I search 10 crystals of three elements for a mean nearest-neighbour distance of 2.185 Å, allowing 0.030 Å. One candidate at a time, I compute the mean nearest-neighbour distance with PBEsol in the unnamed code. Known in advance is the mean atomic mass of each candidate, as follows.

| candidate | structure | mean atomic mass (u) |
|---|---|---|
| MnCoF6 | R-3 | 28.48 |
| Ga2InN3 | Imm2 | 49.38 |
| Mg3SeO6 | R-3 | 24.79 |
| Si8GeSn3 | P1 | 54.45 |
| HfTi2C3 | Immm | 51.71 |
| GaAl3As4 | P3m1 | 56.29 |
| Bi2SeO2 | I4/mmm | 105.79 |
| CuPS | Pnma | 42.19 |
| CaAgAs | P6_3/mmc | 74.29 |
| Zn2HgTe3 | I2_12_12_1 | 119.02 |

Earlier results for crystals of three elements show that those with a higher mean atomic mass mostly have a larger mean nearest-neighbour distance. I use this to choose the next candidate. My first choice is CuPS, which gives 2.150 Å. The result is below the target. Next I try Ga2InN3, whose mean atomic mass is higher (49.38 u), and obtain 1.976 Å. This is against the rule of thumb: Ga2InN3 lies further from the target. Other factors besides the mean atomic mass matter, so I keep searching. Since that falls short, I pick CaAgAs, with the higher mean atomic mass of 74.29 u. Its result is 2.766 Å. A linear estimate from the last two results gives a mean atomic mass of about 55.97 u. The closest remaining candidate is GaAl3As4 (56.29 u), which yields 2.453 Å. I draw a straight line through the last two results. It meets the target at a mean atomic mass near 40.88 u, so I take HfTi2C3, with 51.71 u, and get 2.173 Å. This crystal is the answer, and I need no further candidates.